### Screening crystals that contain rhodium for a target Grüneisen parameter

The goal is a Grüneisen parameter of 2.107, to within 0.020, among 9 crystals that contain rhodium. Candidates are calculated one after another with PBEsol in VASP. Table: formation energy of each candidate, from earlier calculations.

```
candidate,structure,formation energy (eV/atom)
TaCo2Rh,P4/mmm,-0.37
Al2RhIr,P4/mmm,-1.02
Sc3AuRh2,P-3m1,-0.88
BeAl2Rh3,P-3m1,-0.96
Al3PtRhRu,P4mm,-0.95
InRh,CsCl type,-0.43
RhRu,P-3m1,-0.01
Al3Rh,Cu3Au type,-0.49
Rh2P,antifluorite,-0.81
```

Among crystals that contain rhodium, a higher formation energy has mostly gone with a larger Grüneisen parameter in earlier results, and the search uses this.

The first candidate is TaCo2Rh, with a Grüneisen parameter of 2.030. The value falls short of the target, so the next candidate has a higher formation energy. RhRu, at −0.01 eV/atom, gives 2.102. That is the crystal sought. Search complete after two runs.